### Looking for the strain along [010] under uniaxial stress that gives TiS3 (P2_1/m) the wanted minimum direct gap

At which strain along [010] under uniaxial stress does the minimum direct gap of TiS3 (P2_1/m) come to 0.39 eV, give or take 0.01 eV? We answer this with PBE+D3(BJ) runs in VASP. The available settings are limited to 0, +1.5, +3 and +4.5 %, and the answer must be sought among these.

At 0 % the first run comes out at 0.30 eV. First run was at the edge of the available settings, and the value fell short. That leaves only settings on one side to try. Running +3 % next: 0.48 eV. From a straight line through the two latest results, the target should be near +1.5 %. At +1.5 %, the closest option, the result is 0.39 eV. Close enough to 0.39 eV, so we're done.